# Searching among sheets that contain tellurium for a chosen electron affinity

To find which of 10 sheets that contain tellurium reaches an electron affinity of 4.6 eV within 0.1 eV, candidates are calculated in turn with rev-vdW-DF2 in VASP.

Earlier calculations provide the band gap for every candidate. These values are collected in the following table.

| candidate | form | band gap (eV) |
|---|---|---|
| In2Te5 | single layer | 1.0 |
| CdPTe3 | single layer | 0.7 |
| GeSnTeSe | 4 layers | 0.6 |
| GaBi2SbTe6 | 2 layers | 0.2 |
| Sc2Te2Se | single layer | 0.3 |
| Bi2Sb2Te5Se | 3 layers | 0.2 |
| BiSb3Te3Se3 | single layer | 0.6 |
| Ge4TeSe3 | single layer | 1.0 |
| Bi2Sb2Te5S | single layer | 0.7 |
| WMoTe2S2 | 3 layers | 1.0 |

Among sheets that contain tellurium, a larger band gap has mostly gone together with a smaller electron affinity in earlier results, and the search uses this as a guide.

1. Starting with BiSb3Te3Se3, we obtain 4.8 eV.
2. Since the last result is too high, CdPTe3 is chosen next for its larger band gap of 0.7 eV. The calculation gives 4.5 eV.

That value is close enough to the target of 4.6 eV, so this crystal is the one sought.